Finding the pressure that gives H4C4NO (C2/c) a target volume per atom

The aim of this search is to find the pressure at which the volume per atom of H4C4NO (C2/c) reaches 7.9 Å³, within 0.1 Å³. Each run is an HSE06+D3(BJ) calculation in the unnamed plane-wave code. The set of settings for which runs can be carried out is fixed to 0, 1.5, 3 and 4.5 GPa.

A first run is made at 0 GPa. It gives 9.3 Å³. The next setting follows from the fact that pressure lowers the volume per atom. Since the value so far is too high, the run is made at 3 GPa, and the result is 7.9 Å³. The search is complete after two runs, because this value is within the tolerance.